We look for the biaxial strain in the (001) plane that brings the volume per atom of HfSnPb2O6 (P4/m) to 13.214 Å³, with a tolerance of 0.020 Å³, using PBEsol calculations in GPAW 26.7.0. The runs are restricted to -2.25, -1.5, -0.75 and 0 %, and no other settings can be used.

The first run, at -1.5 %, gives 13.343 Å³.

Our value is too high. It is known that stretching a crystal usually gives it more volume, so the search continues with -2.25 %. This gives 13.221 Å³. This is within the tolerance, so the search stops here.